The aim is to find the share of Se replaced by Te at which CdSe (wurtzite) has a longitudinal speed of sound of 3.215 km/s (tolerance 0.020 km/s). Calculations were run with PET-OMAD-S in UPET 0.3.1. The available settings are limited to 0, 25, 50, 75 and 100 %.

The first run, at 50 %, gives 3.315 km/s. As the result exceeds the target and one run cannot indicate the way to go, a further calculation is done at 0 %, with a result of 3.527 km/s.

Drawing a straight line through the last two results puts the target near 74 %. At 75 %, the nearest setting available, the value is 3.214 km/s. The value is accepted, being within the tolerance, and the search ends.

Below is a complete list of the runs described in this section, in chronological order.

| share replaced (%) | longitudinal speed of sound (km/s) |
|---|---|
| 50 | 3.315 |
| 0 | 3.527 |
| 75 | 3.214 |